Question: which of 8 point defects in crystals that contain cerium has a change in volume per atom of 0.78 %, within 0.10 %? The change in volume per atom is calculated for one candidate at a time with PBEsol in GPAW.

Candidates and their distance to the site's neighbours from prior calculations:

\begin{tabular}{lrrr}
\hline
candidate & crystal structure & defect & mean distance to neighbours (Å) \\
\hline
LaCeRu4 & F-43m & Ba-doped, cell of 24 atoms & 3.26 \\
LaCeFe2Si2 & P4mm & Ba-doped, cell of 24 atoms & 3.29 \\
CeNi2Ge2 & I4/mmm & 25\% Ga & 2.41 \\
CeMo2Si2C & Cmmm & Lu-doped, +1\% biaxial strain in the (110) plane, cell of 24 atoms & 2.59 \\
CeAl2 & cubic Laves & 25\% Zr & 3.24 \\
CeCu2SiGe & I4mm & 25\% Ni & 2.34 \\
CeB6 & Pm-3m & La-doped, cell of 28 atoms & 3.02 \\
CeRuPO & P4/nmm & 25\% N & 2.28 \\
\hline
\end{tabular}

Guide for the search: in point defects in crystals that contain cerium, earlier results pair a larger distance to the site's neighbours mostly with a larger change in volume per atom.

The first candidate, Ba-doped LaCeFe2Si2, gives 2.39 %. A smaller distance to the site's neighbours should lower the result. Candidate La-doped CeB6 (3.02 Å) gives 0.73 %. This crystal is the one sought. Search complete.